CdS (zinc blende): choosing the thickness of a film with (110) faces to obtain a given minimum direct gap

At what thickness of a film with (110) faces does the minimum direct gap of CdS (zinc blende) come to 1.55 eV, within a tolerance of 0.02 eV? This is settled by calculations at the PBEsol level in VASP. Calculations are, however, available only at 6.2, 10.3, 14.4 and 18.6 Å, so the answer must be drawn from these settings alone.

We begin at 18.6 Å, which gives 1.31 eV. 10.3 Å is taken next, because the first run, made at the outermost setting, returned a value that was too low and so left only one direction open. The value at 10.3 Å is 1.55 eV. This falls within the tolerance, and the search concludes after two runs.